# Search for a target band gap among crystals of space group P3_221

Among 8 crystals of space group P3_221, a crystal with a band gap of 5.61 eV, within 0.20 eV, is sought. Candidates are calculated one after another with PBE, using SIESTA. The following table lists the candidates with their previously known mean atomic mass.

| candidate | mean atomic mass (u) |
|---|---|
| AlNO4 | 17 |
| SnO2 | 50 |
| CO2 | 15 |
| AlAsO4 | 28 |
| InNO4 | 32 |
| AlBiO4 | 50 |
| Te | 128 |
| AlSbO4 | 35 |

The choice of the next candidate is guided by earlier results for crystals of space group P3_221, in which a higher mean atomic mass is mostly accompanied by a smaller band gap.

1. For AlSbO4, the first candidate, the result is 2.65 eV.
2. To bring the result up, a candidate with a lower mean atomic mass is needed. The next calculation is for CO2, with a mean atomic mass of 15 u, and gives 6.01 eV.
3. On a linear estimate from the last two results, the target corresponds to a mean atomic mass of about 17 u. The nearest remaining candidate is AlNO4, with 17 u. It gives 5.19 eV.

The search was closed after three runs. The range in which the sought mean atomic mass should lie, 15 u to 17 u, was inferred from the accumulated results and the guiding rule. No untried candidate falls within it. The closest result was 6.01 eV, obtained for CO2.